# Selecting from crystals that contain silicon by minimum direct gap

This brief records a search among 11 crystals that contain silicon for a minimum direct gap of 1.03 eV (tolerance 0.10 eV). Each candidate is calculated in turn with VASP at the MS2 level. The geometries were not optimised in these runs but taken from relaxations performed with PBEsol.

Known values of mean atomic mass for the candidates are listed in the following table.

```
candidate         mean atomic mass (u)
MgAg2SiS4 (I-4)                   49.5
SnSiO4 (Cmmm)                     35.1
SiS2 (I-42d)                      30.7
TiSiC2 (R3m)                      25.0
Os4Si3Ge (R3)                    114.7
MgAg2SiSe4 (I-4)                  73.0
Si3Ge4Sn (P3m1)                   61.7
MgAg2SiTe4 (I-4)                  97.3
SiO2 (fluorite)                   20.0
Si2GeN4 (Pm)                      26.4
MgAg2SiO4 (I-4)                   41.5
```

Among crystals that contain silicon, a higher mean atomic mass has in earlier results mostly gone together with a smaller minimum direct gap. The search makes use of this tendency.

The first candidate is TiSiC2, with a minimum direct gap of 1.56 eV. The value lies above the target. Moving to a higher mean atomic mass, the next choice is MgAg2SiO4 (mean atomic mass: 41.5 u), with the result 1.05 eV. This is the crystal that was sought, and the search ends here.